### Matching a prescribed formation energy within crystals that contain indium

Calculations with vdW-DF-C09 in SIESTA, carried out for one candidate at a time, are used to find which of 14 crystals that contain indium has a formation energy of -0.5691 eV/atom within 0.0500 eV/atom. The table below lists the candidates together with their known mean atomic mass.

\begin{tabular}{lrr}
\hline
candidate & structure & mean atomic mass (u) \\
\hline
GaIn7WSe7 & P3m1 & 101 \\
MgIn2SiO6 & P-6m2 & 38 \\
InSb3Te5Se & Pm & 120 \\
GaInCu2O4 & P-3m1 & 47 \\
GaInAsP & Cm & 73 \\
Al3In3P2N4 & Cm & 45 \\
In2Ni3Bi2 & C2/m & 118 \\
In2Se3 & R-3m & 93 \\
GaIn4As3P2 & R3m & 82 \\
In7As3P4 & R3m & 82 \\
Ba3Al2In2 & Immm & 99 \\
GaIn7GeSe7 & P3m1 & 94 \\
InCuPt2 & P4/mmm & 142 \\
Ga2In2Sb3As & R3m & 101 \\
\hline
\end{tabular}

Earlier calculations on crystals that contain indium indicate that mean atomic mass and formation energy mostly rise together: a higher mean atomic mass usually accompanies a higher formation energy. The candidates are chosen accordingly.

For the first candidate, Ba3Al2In2, the calculation gives -0.3869 eV/atom. This is too high, so a crystal with a lower mean atomic mass is taken next: In2Se3, whose mean atomic mass is 93 u. It gives -0.5313 eV/atom. This crystal is therefore the one sought, and the search ends.